At which pressure does the lattice parameter b of SrCaTiSnO6 (Pmmm) hit 5.5441 Å, within 0.0050 Å? We find out by running PBEsol calculations in VASP 6.6.1. For this study, runs are limited to 0, 2.5, 5, 7.5 and 10 GPa, with nothing in between.

Our first run is at 0 GPa. It comes out at 5.5840 Å. So far the result is too high. We know that pressure usually shortens the lattice parameters, so that points to 2.5 GPa as the next setting. It gives 5.5580 Å. A straight line through the last two runs reaches the target at about 3.8 GPa. The nearest available setting is 5 GPa, which gives 5.5335 Å. This one does not converge on a setting. The target, 5.5441 Å, lies between what 2.5 GPa and 5 GPa give, and both are outside the tolerance. 5 GPa comes closest with 5.5335 Å. Linear interpolation suggests about 3.9 GPa would hit it.

For reference, here are all the runs described above, in the order they were made:

```
pressure (GPa)   b (Å)
0               5.5840
2.5             5.5580
5               5.5335
```